The task: among 9 films that contain ruthenium, find a crystal with a surface energy of 1.79 J/m², within 0.03 J/m². SevenNet 0.13.0 with SevenNet-l3i5 calculates one candidate after another. Earlier calculations give the mean nearest-neighbour distance of each candidate, as the following table lists.

```
candidate,crystal structure,film,mean nearest-neighbour distance (Å)
GaRu3(0001),P6_3/mmc,6.5 Å,2.66
MgRuN2(11-20),R3m,8.2 Å,1.90
Co3Ru4(11-20),R-3m,5.2 Å,2.30
Ru2AsP(010),Pmc2_1,13.0 Å,2.31
Ta2NbRu3(110),P4/mmm,8.7 Å,2.63
GdPdRuSi2(100),I-4m2,8.2 Å,2.50
RuSi(001),P2_13,11.7 Å,2.42
ScTaFeRu(110),P4mm,4.4 Å,2.44
Ir3RuO8(100),Cmmm,9.5 Å,1.95
```

Earlier results for films that contain ruthenium guide the search. In these crystals, the surface energy is mostly higher when the mean nearest-neighbour distance is larger.

We begin with MgRuN2(11-20) and obtain 0.61 J/m². This is too low, so the next candidate has a larger mean nearest-neighbour distance: Ru2AsP(010), with 2.31 Å. It gives 1.55 J/m². Joining the last two results by a straight line, we expect the target at a mean nearest-neighbour distance of about 2.41 Å. RuSi(001), at 2.42 Å, lies nearest and gives 1.80 J/m². The crystal thus fulfils the condition, and the search ends after three runs.